**The band gap of AlN (wurtzite) as a function of biaxial strain in the (0001) plane**

The question here is which biaxial strain in the (0001) plane gives AlN (wurtzite) a band gap of 4.187 eV, within 0.020 eV, and we settled it with PBE+D3(BJ) calculations in CP2K. Calculations are available only at -0.75, 0, +0.75 and +1.5 %, so the answer is limited to these settings.

Starting at −0.75 %, we obtain 4.672 eV. With the first run at an extreme setting giving too high a value, there was only one way to go, and 0 % was run next, giving 4.513 eV.

A linear estimate from the last two runs points to about +1.54 %. We used +1.5 %, as near to this as possible, and found 4.193 eV. The target, 4.187 eV, is thus reached within the tolerance after three runs, and the search ends.